### Searching crystals of space group Im-3m for a specified density

Among 11 crystals of space group Im-3m, one with a density of 8.429 g/cm³ to within 0.080 g/cm³ is sought. Candidates are calculated one after another, using r2SCAN+rVV10 in the unnamed code. For each candidate, the mean atomic mass is known in advance. The values are as follows.

| candidate | mean atomic mass (u) |
|---|---|
| Al4Ni3Ag | 49 |
| Fe4Co3Pt | 74 |
| Al3Ni4Ge | 49 |
| TiNi4Ge3 | 63 |
| Fe4Co3Pd | 63 |
| InNi4Ge3 | 71 |
| AlNi4Ge3 | 60 |
| MnNi4Ge3 | 63 |
| MnFe4Co3 | 57 |
| Fe4Co3Ni | 57 |
| GaNi4Ge3 | 65 |

The selection relies on a trend seen in earlier results for crystals of space group Im-3m: a higher mean atomic mass mostly accompanies a higher density.

Al3Ni4Ge is calculated first. Its density is 6.882 g/cm³. The result is too low. The next candidate therefore has a higher mean atomic mass: AlNi4Ge3, at 60 u, which gives 8.209 g/cm³. With the value too low, the next choice is TiNi4Ge3, whose mean atomic mass of 63 u is higher. The calculation gives 8.393 g/cm³. The result agrees with the target of 8.429 g/cm³ within the tolerance, and this crystal is therefore the one that was sought.